Adjusting the biaxial strain in the (0001) plane until MgZn2CdO4 (R3m) has the required volume per atom

The question is which biaxial strain in the (0001) plane gives MgZn2CdO4 (R3m) a volume per atom of 13.513 Å³, to within 0.030 Å³. I answered it with PBE calculations in VASP. Runs are only available at -1.5, -0.75, 0, +0.75 and +1.5 %.

Starting at -1.5 %: 13.148 Å³. Stretching a crystal usually gives it more volume. With the current value too low, that points to 0 %, and the run there gives 13.403 Å³. Drawing a straight line through the last two results gives about +0.65 %. At +0.75 %, the closest setting, the result is 13.530 Å³. This is within the tolerance, and the search is done.